Which of 9 crystals that contain germanium has a band gap of 3.5 eV, give or take 0.1 eV? To answer this, we calculate the band gap of one candidate after another, using PBE+D3(BJ) in GPAW 26.7.0. Before these calculations, all structures were relaxed with a different method, PBEsol. Below you find the mean atomic mass of each candidate, taken as known before the search starts.

```
candidate  structure  mean atomic mass (u)
GeSn2C          P3m1                 80.52
SiGe3O8         Cmmm                 31.16
SiGe2Sn          R3m                 73.01
Si3Ge5Sn2         C2                 68.48
SiGe5N8         R-3m                 35.95
SiGe2Pb          R3m                 95.14
Rb4GeS4        P-43m                 60.30
Ge3Sn4Pb          Pm                112.49
Mg2SiGeN4       P2_1                 25.67
```

The choice of candidates is guided by earlier results for crystals that contain germanium, in which a higher mean atomic mass mostly comes with a smaller band gap.

The first candidate is SiGe2Pb, and the calculation gives 0.0 eV. Since we are below the target, the next candidate should have a lower mean atomic mass. We choose Mg2SiGeN4, whose mean atomic mass is 25.67 u, and get 3.5 eV. This is the crystal we wanted, found after two runs.